The goal is an effective hole mass of 0.367 mₑ, within 0.030 mₑ. There are 8 crystals of space group P3m1 to choose from, and each is calculated with WC in PySCF 2.15.1 only when needed. Before these calculations, the structures had been relaxed with another method, PBEsol.

For each candidate, the band gap was obtained in earlier calculations. The values are collected here.

```
candidate	band gap (eV)
Si4SnC5	0.8
InAlSb2	0.5
Zn2SeS	1.3
AlBN2	4.1
Si3Ge	0.4
Cd2SeS	0.5
Al3Sb2As	0.4
LuScO3	3.5
```

Among crystals of space group P3m1, earlier results show that a larger band gap mostly goes with a larger effective hole mass. We use this to choose the next candidate.

1. The first candidate is InAlSb2, with an effective hole mass of 0.087 mₑ.
2. Since the result is too low, we pick a crystal with a larger band gap, namely Zn2SeS (1.3 eV), and get 0.332 mₑ.
3. With the value below the target, LuScO3 is chosen for its larger band gap of 3.5 eV. It yields 0.848 mₑ.

Here the search comes to an end without finding a suitable crystal. Based on the results and on the rule used to choose candidates, a band gap between 1.3 eV and 3.5 eV would be needed, but none of the untried candidates has one. For reference, the closest result was for Zn2SeS, at 0.332 mₑ.